The question addressed here is at which pressure the lattice parameter a of AuPdSn2 (P-31m) reaches 7.088 Å, within 0.006 Å, and it is answered by PBEsol calculations in VASP. Calculations are available only at 0, 2, 4 and 6 GPa, so the answer can be given only in terms of these settings.

Starting at 0 GPa, the first run returns 7.206 Å. The present value is too high. Given that pressure usually shortens the lattice parameters, the appropriate step is towards 4 GPa, and the run at that setting returned 7.121 Å. A linear estimate from the two latest runs gives about 5.6 GPa for the target, and the nearest available setting, 6 GPa, produces 7.084 Å. With this value inside the tolerance, the search is complete, having taken three runs in total.